## Density as a selection criterion within crystals of three elements

Among 11 crystals of three elements, which has a density of 9.185 g/cm³, within 0.300 g/cm³? To find out, we calculated the density of one candidate at a time with EAM in LAMMPS.

The mean atomic mass of every candidate is known in advance and is listed below.

| candidate | mean atomic mass (u) |
|---|---|
| TiAlNi6 (P4/mmm) | 53 |
| TiTa4Mo5 (P4/mmm) | 125 |
| TaAl6Cu (P4/mmm) | 51 |
| TaCoW (P3m1) | 141 |
| Fe2Co3Ni (P3m1) | 58 |
| Co2AgPd (P-6m2) | 83 |
| AgAuPt (C2/c) | 167 |
| Fe6Co5Pt (Pmmm) | 69 |
| Co3NiPt (P3m1) | 86 |
| TiAg2Au (P4/mmm) | 115 |
| Fe2Co3Pt3 (Fmmm) | 109 |

The choice is guided by earlier results for crystals of three elements: those with a higher mean atomic mass mostly also have a higher density.

For the first candidate, Co2AgPd, the calculation yields a density of 10.039 g/cm³. Since the result is too high, we moved to a lower mean atomic mass and calculated Fe2Co3Ni (58 u), obtaining 8.522 g/cm³. A linear estimate from the last two results places the target near a mean atomic mass of 69 u. The closest remaining candidate is Fe6Co5Pt, at 69 u, which gives 9.999 g/cm³. The search did not yield a suitable crystal for the target of 9.185 g/cm³. Based on the values obtained and the rule used to choose candidates, such a crystal should have a mean atomic mass between 58 u and 69 u. There is no untried candidate in this range. The nearest value was that of Fe2Co3Ni, 8.522 g/cm³.